Which of these 8 crystals of space group I4/mmm reaches a degree of spin polarisation near the Fermi level of 100.06 % (within 3.00 %)? We check one candidate after another with AM05 calculations in VASP. All geometries were relaxed with PBEsol beforehand.

For each candidate the mean atomic mass is already available:

<table>
<tr><th>candidate</th><th>mean atomic mass (u)</th></tr>
<tr><td>Co3Cu</td><td>60</td></tr>
<tr><td>K2CoF4</td><td>30</td></tr>
<tr><td>BaMn2As2</td><td>79</td></tr>
<tr><td>BaCo2As2</td><td>81</td></tr>
<tr><td>ZrFe2Sn2</td><td>88</td></tr>
<tr><td>KFe2As2</td><td>60</td></tr>
<tr><td>ZrGa2Fe2</td><td>68</td></tr>
<tr><td>ZrFe2Ge2</td><td>70</td></tr>
</table>

Among crystals of space group I4/mmm, a higher mean atomic mass has mostly gone together with a lower degree of spin polarisation near the Fermi level in earlier results, which helps guide the choice here.

Starting with BaMn2As2, we get 17.98 %. That is too low, so we pick a crystal with a lower mean atomic mass next: K2CoF4, whose mean atomic mass is 30 u. It gives 99.98 %. This crystal meets the target of 100.06 % within the tolerance, and the search ends.